### Solution: choosing the pressure that gives ZnPbSeS (P4/mmm) its wanted lattice parameter a

Question: which pressure gives ZnPbSeS (P4/mmm) a lattice parameter a of 3.9879 Å, within 0.0050 Å? It is answered by runs with PBE in CP2K 2026.2. Results can be obtained for 0, 2, 4 and 6 GPa, and for no other settings.

At 4 GPa, the first run gives 3.9502 Å. The value so far is too low. Since pressure usually shortens the lattice parameters, the next setting is 0 GPa, which gives 4.0251 Å.

By a linear estimate from the last two runs, the target lies near 2.0 GPa. The closest setting available, 2 GPa, gives 3.9851 Å. That result is close enough to the target of 3.9879 Å, and the search stops after three runs.